The goal is a crystal with a formation energy of -0.374 eV/atom, within 0.090 eV/atom, from among 12 crystals that contain silicon. Each candidate is computed separately using SevenNet-0 in SevenNet 0.13.0.

For each candidate, the mean nearest-neighbour distance is already available from previous calculations.

```
candidate,structure,mean nearest-neighbour distance (Å)
CoNi4Pt3Si8,Cm,2.341
HfV3Si4Ge4,C222,2.570
In4SiO8,C2/m,1.987
Si3CO8,P3m1,1.509
SiGe,R3m,2.423
ZnSiBi2,I-42d,2.732
SnSiO4,P2,1.718
NiPtSi2,Pmc2_1,2.350
SiO2,P6_322,1.620
Ni8Si7Ge,Cm,2.299
Nb8Ni2SiSn,P422,2.592
CoNi2PdSi8,Pmm2,2.340
```

Earlier results for crystals that contain silicon show that those with a larger mean nearest-neighbour distance mostly have a higher formation energy. This guides the choice.

For the first candidate, Nb8Ni2SiSn, the calculated formation energy is -0.186 eV/atom.

This is too high, so a crystal with a smaller mean nearest-neighbour distance is next: HfV3Si4Ge4, with 2.570 Å. It gives -0.326 eV/atom.

This is the crystal sought. The search ends after two runs.